At which share of As replaced by Se does the lattice parameter c of AlGa2InAs4 (Pm) come to 7.105 Å, give or take 0.007 Å? We answer this with PBEsol runs in VASP. The available settings are limited to 0, 6.25, 12.5 and 25 %, and the answer must be sought among these.

We started at 0 % and got 7.079 Å.

First run was at the edge of the available settings, and the value fell short. That leaves only settings on one side to try. Running 6.25 % next: 7.100 Å.

Close enough to 7.105 Å, so we're done.